We ask at which strain along [100] under uniaxial stress the density of Al2Ga2As3P (Cm) reaches 4.166 g/cm³, within 0.005 g/cm³. We answer this with PBEsol calculations in Quantum ESPRESSO. Calculations are available only at -2, -1, 0, +1 and +2 %.

The initial setting is 0 %. It yields 4.214 g/cm³. The result to date is too high. The next step follows from the fact that stretching a crystal usually lowers its density. Setting +2 % gives 4.165 g/cm³.

The search is complete after two runs, as this result lies within the tolerance. By interpolation, the setting for exactly 4.166 g/cm³ is about +1.96 %.